### Finding the shear strain between [110] and [001] that gives NaTaO3 (cubic perovskite) the wanted band gap

The goal is a band gap of 2.210 eV for NaTaO3 (cubic perovskite), within 0.005 eV. We change the shear strain between [110] and [001] and calculate the band gap with LDA, using GPAW 26.7.0. Pick the setting from this list: 0, +1.5, +3 and +4.5 %. Other values cannot be run.

We start at +3 %. The result is 2.200 eV. This falls short of the target. One point is not enough to choose a direction. At 0 % we get 2.249 eV. Between 0 % and +3 % the target must be crossed. So the next run is at +1.5 %. This gives 2.227 eV. The target 2.210 eV lies between the results for +1.5 % and +3 %. These two settings are neighbours. Neither result is within the tolerance. The closest is +3 %, with 2.200 eV. A straight line between the two results reaches the target at about +2.4 %.